Goal: among 12 crystals that contain cadmium, find one whose maximum zone-centre phonon frequency without LO shift is 569.2 cm⁻¹, allowing 20.0 cm⁻¹ either way. We run PBE in Quantum ESPRESSO for one candidate at a time. For each candidate, the volume per atom is already known from earlier calculations:

\begin{tabular}{lrr}
\hline
candidate & structure & volume per atom (Å³) \\
\hline
Mg2Cd2TeSe3 & Cm & 29.98 \\
MgCdPb2O4 & Pm & 19.62 \\
Cd4SeS3 & P3m1 & 27.05 \\
MgCd2MoO6 & I4/m & 11.89 \\
GaCd3N & Pm-3m & 19.98 \\
TaCd3 & Cu3Au type & 19.72 \\
Ba3CdF8 & Pm-3m & 18.71 \\
MgZn2CdSe4 & P-42m & 25.84 \\
RbScCdN2 & P-4m2 & 21.76 \\
CsCdBr3 & P6\_3/mmc & 37.33 \\
Cd4HgTe5 & Imm2 & 36.54 \\
MgCd2S3 & P3m1 & 25.10 \\
\hline
\end{tabular}

In earlier results for crystals that contain cadmium, the crystals with a lower maximum zone-centre phonon frequency without LO shift were mostly the ones with a larger volume per atom, so we use the volume per atom to guide the search.

1. We start with TaCd3, which gives 161.8 cm⁻¹.
2. The result is below the target, so we move to a smaller volume per atom and try MgCd2MoO6, at 11.89 Å³. It gives 810.7 cm⁻¹.
3. The result is above the target, so we move to a larger volume per atom and try MgCdPb2O4, at 19.62 Å³. It gives 558.4 cm⁻¹.

So this crystal matches within the tolerance, and the search stops here.